# Matching a wanted maximum zone-centre phonon frequency without LO shift within crystals of space group P6_3mc

Which of 12 crystals of space group P6_3mc has a maximum zone-centre phonon frequency without LO shift of 315.19 cm⁻¹, within 9.00 cm⁻¹? To find out, I calculated the maximum zone-centre phonon frequency without LO shift with PBE+D3(BJ) in VASP for one candidate after another. Earlier calculations give the mean nearest-neighbour distance for all candidates. I list them below.

| candidate | mean nearest-neighbour distance (Å) |
|---|---|
| HgPbTeSe | 2.81 |
| CdBr2 | 2.80 |
| GaSe | 2.46 |
| MoPBr | 2.49 |
| GaInTe2 | 2.70 |
| SnO2 | 2.12 |
| NbTeSe | 2.66 |
| GaInS2 | 2.44 |
| MoTeSe | 2.60 |
| GaInSe2 | 2.57 |
| HfS2 | 2.54 |
| GeSeS | 2.48 |

Among crystals of space group P6_3mc, the earlier calculations mostly pair a larger mean nearest-neighbour distance with a lower maximum zone-centre phonon frequency without LO shift. I applied this rule only to crystals of space group P6_3mc when choosing the next candidate.

The search began with MoPBr, which gave a maximum zone-centre phonon frequency without LO shift of 406.38 cm⁻¹.

That is too high, so I moved to a crystal with a larger mean nearest-neighbour distance: NbTeSe, at 2.66 Å. It gave 282.39 cm⁻¹.

Following a straight line through the last two results leads to a mean nearest-neighbour distance of about 2.62 Å. I ran MoTeSe, the nearest remaining candidate at 2.60 Å, and obtained 321.21 cm⁻¹.

The value is close enough to 315.19 cm⁻¹, so this crystal is the one I wanted, found after three runs.